# Adjusting pressure to reach a chosen mean nearest-neighbour distance in SbTe3 (R3m)

Question: at which pressure does the mean nearest-neighbour distance of SbTe3 (R3m) reach 3.0870 Å, within 0.0060 Å? Calculations with PBE+D3 in CP2K are used to find out. We can set up runs at 0, 2, 4 and 8 GPa and at no other setting.

First run at 4 GPa: 3.0704 Å.
Pressure usually brings the atoms closer together. With the value too low, that points to 0 GPa as the next setting. Result: 3.1330 Å.
The last two runs, joined by a straight line, put the target near 2.9 GPa. Next is 2 GPa, the nearest available, with 3.0991 Å.
Search ends without a match. 2 GPa and 4 GPa are adjacent settings, and 3.0870 Å falls between their results. Neither is within the tolerance. The nearer one is 2 GPa, with 3.0991 Å. Linear interpolation puts the target at about 2.8 GPa.